Using HSE06@PBE in GPAW, we calculate the band gap of 10 crystals that contain sulfur, one at a time, until we find one at 1.68 eV within 0.07 eV. The atomic positions and cell shapes were relaxed in advance, using PBEsol.

The table below lists the mean atomic mass of each candidate, which is already known.

| candidate | mean atomic mass (u) |
|---|---|
| ZnCd2SeS2 (Imm2) | 72.22 |
| CsKS3 (Cmc2_1) | 53.64 |
| Cs2HgS2O6 (R-3m) | 56.96 |
| KGaTeS (R3m) | 67.12 |
| Zn3Cd3Te5S (Cm) | 100.29 |
| Y2Se2S (P-6m2) | 73.56 |
| Na3PS4 (P-42_1c) | 28.52 |
| Cd4Te2SeS (Pm) | 101.98 |
| Ba3Nb4Pb3S16 (C2/m) | 73.78 |
| Cd6TeSe3S2 (P31m) | 91.92 |

For crystals that contain sulfur, earlier results point to an opposite trend: a higher mean atomic mass mostly means a smaller band gap. That trend guides our choice.

1. First up is Na3PS4. Its band gap is 3.29 eV.
2. The result is above the target. We therefore move to a higher mean atomic mass and try Ba3Nb4Pb3S16 (73.78 u), which gives 2.43 eV.
3. That is too high, so next we take a crystal with a higher mean atomic mass: Cd6TeSe3S2, whose mean atomic mass is 91.92 u. It gives 1.65 eV.

This crystal matches the target of 1.68 eV, so the search ends after three runs.